### Searching crystals that contain molybdenum for a wanted volume per atom

Here is the question. Which of these 10 crystals that contain molybdenum has a volume per atom of 25.45 Å³, within 0.30 Å³? We calculate the volume per atom one candidate at a time, with PBE+D3(BJ) in VASP. We do know the mean atomic mass of every candidate. The table lists it:

| candidate | mean atomic mass (u) |
|---|---|
| WMo2SnTe8 (Pm) | 126 |
| WMo3Te2Se4S2 (Pm) | 92 |
| Mo3SnS8 (Pmm2) | 55 |
| MoS2 (R3m) | 53 |
| TaMoS4 (P-6m2) | 68 |
| WMoS4 (P-6m2) | 68 |
| V2Mo2TeS7 (P3m1) | 54 |
| V2WMoS8 (P3m1) | 53 |
| ReW2MoS8 (Cm) | 76 |
| ZrMoTe2Se2 (Cm) | 100 |

Among crystals that contain molybdenum, earlier results link the two properties. A higher mean atomic mass mostly comes with a larger volume per atom. That guides the next choice. We start with V2WMoS8. The result is 16.89 Å³. Too low. We move to ZrMoTe2Se2, whose mean atomic mass is higher at 100 u. That gives 24.01 Å³. Below target. We go to WMo2SnTe8, with its higher mean atomic mass of 126 u, and get 25.45 Å³. That is close enough to the target. This crystal is the one, and it took three runs to find.